The target was a Young's modulus of 97 GPa, within 10 GPa, and the candidates were 13 crystals of space group Imm2. I calculated them one at a time with PET-OMAD-S in UPET.

Earlier calculations had given the mean nearest-neighbour distance for every candidate, listed below.

| candidate | mean nearest-neighbour distance (Å) |
|---|---|
| Ga2InP3 | 2.383 |
| ZrHfTiN3 | 2.186 |
| Hf4NbC3N2 | 2.244 |
| TaNbN2 | 2.216 |
| Zr8TeSe3N8 | 2.294 |
| AlIn4Sb5 | 2.758 |
| NbSbAs2I2 | 2.693 |
| Ga3As2P | 2.387 |
| Al3SbAs2 | 2.491 |
| Ga2In3Sb3As2 | 2.641 |
| GaIn4N5 | 2.076 |
| ZnCdHgS3 | 2.432 |
| Ti2NbCN2 | 2.114 |

For crystals of space group Imm2, a larger mean nearest-neighbour distance had mostly gone with a lower Young's modulus in earlier results. I chose candidates with that in mind. The search began with NbSbAs2I2, for which I got 28 GPa. Since the value was too low, I went for Ga2In3Sb3As2, with a smaller mean nearest-neighbour distance of 2.641 Å. It came out at 60 GPa. The result fell short, so the next pick was Al3SbAs2, which has a smaller mean nearest-neighbour distance (2.491 Å). That gave 86 GPa. The last two points, on a straight line, pointed to a mean nearest-neighbour distance of about 2.428 Å. Among the remaining crystals, ZnCdHgS3 with 2.432 Å was closest. It gave 56 GPa. The step to ZnCdHgS3 led away from the target, against expectation, so the mean nearest-neighbour distance did not tell the whole story. The search continued. Since the value was too low, I went for Ga2InP3, with a smaller mean nearest-neighbour distance of 2.383 Å. It came out at 96 GPa. The result was within the tolerance, so the search among the crystals ended here after five runs.